The aim here is to find the thickness of a hydrogen-capped film with (001) faces at which Si (diamond) has a minimum direct gap of 1.52 eV, within 0.05 eV, using HSE06@PBE calculations in GPAW. These calculations start from structures that had already been relaxed with PBEsol. Only the settings 5.4, 10.9, 16.3 and 21.7 Å are available for runs in this workflow.

The search begins with a run at 5.4 Å. The result is 2.74 eV.

The first run used a setting at the end of the available range, and its result was too high. Only settings on one side therefore remain, and the next to try is 10.9 Å, which gives 1.82 eV.

The change was in the right direction but too small, so we go further, to 16.3 Å, which yields 1.52 eV.

As this falls within the tolerance, the search is complete after three runs.